Which of 12 crystals of space group Pm has a formation energy of -0.198 eV/atom, within 0.040 eV/atom? The formation energy is calculated with PBE+D3(BJ) in VASP 6.6.1, one candidate at a time.

The mean nearest-neighbour distance of each candidate, known from earlier calculations, is listed below.

| candidate | mean nearest-neighbour distance (Å) |
|---|---|
| NbInP2Br2 | 2.5316 |
| AlB7Sb2N6 | 1.6255 |
| HfTaSe2S2 | 2.5255 |
| Ta2Pt2Se7S | 2.5016 |
| Sb2P2Te3Se3 | 2.5926 |
| TiSnSe2S2 | 2.5061 |
| HfPt3Se5S3 | 2.4656 |
| Nb2SeS3 | 2.4759 |
| Sb2Te2Se | 2.9446 |
| TiMoTe2Se2 | 2.5981 |
| Sb8Te5SeS6 | 2.6669 |
| TaPtAs2Cl2 | 2.4865 |

Since earlier results for crystals of space group Pm mostly pair a larger mean nearest-neighbour distance with a higher formation energy, the candidates are chosen accordingly.

For the first candidate, TaPtAs2Cl2, the formation energy comes out as -0.443 eV/atom.

This is too low, so a crystal with a larger mean nearest-neighbour distance is next: Sb8Te5SeS6, with a mean nearest-neighbour distance of 2.6669 Å. It gives -0.221 eV/atom.

This crystal meets the target of -0.198 eV/atom within the tolerance, and the search stops.